### Searching films that contain oxygen for a wanted minimum direct gap

We have 11 films that contain oxygen. We want one with a minimum direct gap of 2.32 eV, give or take 0.10 eV. Each candidate is calculated separately with PBEsol in GPAW 26.7.0. We start from what earlier calculations give us. That is the mean nearest-neighbour distance of every candidate, listed below.

| candidate | crystal structure | film | mean nearest-neighbour distance (Å) |
|---|---|---|---|
| MgO(001) | – | 10 Å, Mg at the surface | 2.102 |
| Al2O3(100) | C2/m | 22.9 Å | 1.798 |
| Bi4PClO4(010) | C2/m | 7.7 Å | 2.272 |
| ZrO2(110) | I4_1/amd | 4.2 Å | 1.960 |
| MgGeO3(0001) | R-3 | 18.3 Å | 1.907 |
| HfO2(010) | P2_1/c | 7.8 Å | 2.014 |
| YVPb2O6(010) | Amm2 | 9.3 Å | 1.970 |
| SiO2(010) | Cc | 4.4 Å | 1.639 |
| ZrTiO4(001) | I4_1/a | 10.4 Å | 1.885 |
| Nb2SeCO2(100) | P2_1 | 16.3 Å | 2.031 |
| ZrGeO4(100) | I-4m2 | 7.6 Å | 1.876 |

We can lean on earlier results for films that contain oxygen. In those, the minimum direct gap is mostly smaller where the mean nearest-neighbour distance is larger. So we pick candidates with that in mind.

1. The first candidate is ZrO2(110). Its minimum direct gap comes out at 2.71 eV.
2. Too high. We move to Nb2SeCO2(100), whose mean nearest-neighbour distance is larger at 2.031 Å. That gives 0.74 eV.
3. Use the last two results for a linear estimate. It gives a mean nearest-neighbour distance near 1.974 Å. The best match left is YVPb2O6(010), at 1.970 Å, which gives 2.53 eV.
4. Draw a straight line through the last two results. It puts the target at a mean nearest-neighbour distance of about 1.977 Å. Of the crystals left, HfO2(010) comes nearest, at 2.014 Å. It gives 1.94 eV.

Start with the rule that guided the search. Combined with our results, it says the mean nearest-neighbour distance should lie between 1.970 Å and 2.014 Å. Then compare that with the candidates still untried. There is no overlap. The nearest we came was 2.53 eV, for YVPb2O6(010). So we stop here without finding the crystal we wanted.